# A target maximum zone-centre phonon frequency without LO shift among crystals that contain titanium

Which of 9 crystals that contain titanium has a maximum zone-centre phonon frequency without LO shift of 445 cm⁻¹, within 20 cm⁻¹? The maximum zone-centre phonon frequency without LO shift is calculated with MACE-MPA-0 in MACE, one candidate at a time.

Already available for each candidate is its mean atomic mass, as follows.

| candidate | structure | mean atomic mass (u) |
|---|---|---|
| Hf2TiNbO8 | P-42m | 52.1 |
| TiTaMo2 | Cmm2 | 105.2 |
| KScTi2O6 | Amm2 | 27.6 |
| Ti2ZnCdO6 | R3 | 37.0 |
| TiHgB2O6 | R-3 | 36.6 |
| TiCr3Mo4N8 | P3m1 | 43.7 |
| Ti2GeSnO6 | P4/mmm | 38.3 |
| TiCd2GeO6 | R3 | 44.1 |
| Ti3Al | Cu3Au type | 42.6 |

Within crystals that contain titanium, mean atomic mass and maximum zone-centre phonon frequency without LO shift mostly move in opposite directions in earlier results, with a higher mean atomic mass giving a lower maximum zone-centre phonon frequency without LO shift. This guides which candidate comes next.

First up is TiHgB2O6, with a result of 1146 cm⁻¹.

Since the value is too high, Hf2TiNbO8 follows, with its higher mean atomic mass of 52.1 u. The result is 676 cm⁻¹.

Too high, so the search moves to a higher mean atomic mass. TiTaMo2, at 105.2 u, gives 211 cm⁻¹.

Going by the results so far and the rule that guided the search, the wanted crystal should have a mean atomic mass between 52.1 u and 105.2 u. None of the untried candidates lies in that range, so the search ends here. The closest result came from Hf2TiNbO8, with 676 cm⁻¹.